### Matching a target maximum zone-centre phonon frequency without LO shift in GaInSbP (R3m) by varying the strain along [0001] under uniaxial stress

For GaInSbP (R3m), a maximum zone-centre phonon frequency without LO shift of 330.4 cm⁻¹ is wanted, within 0.9 cm⁻¹. The strain along [0001] under uniaxial stress that gives it is found from PET-MAD-S 1.6 calculations in UPET. Only the settings -1.6, -0.8, 0, +0.8 and +1.6 % are available for runs.

At +0.8 %, a first value of 325.5 cm⁻¹ is obtained. This result is too low. To find the direction, a second run is needed. At +1.6 %, it gives 320.9 cm⁻¹.

The target is placed at about -0.05 % by a straight line through the last two runs. The run at 0 %, the nearest setting, gives 330.2 cm⁻¹. The target of 330.4 cm⁻¹ is therefore reached within the tolerance. The search stops here.